### Finding the pressure that gives Na2La2Ti3O10 (I4/mmm) a set lattice parameter c

Task: find the pressure at which the lattice parameter c of Na2La2Ti3O10 (I4/mmm) reaches 28.6179 Å within 0.0400 Å, using PET-OMat-S calculations in UPET 0.3.1. The search is restricted to the settings 0, 2, 4 and 8 GPa.

First, at 0 GPa, the result is 28.8320 Å. Value too high. Since pressure usually shortens the lattice parameters, next: 4 GPa, giving 28.4002 Å. Drawing a straight line through the last two results gives roughly 2.0 GPa. The closest setting, 2 GPa, yields 28.6112 Å. This matches 28.6179 Å within the tolerance. The search ends after three runs.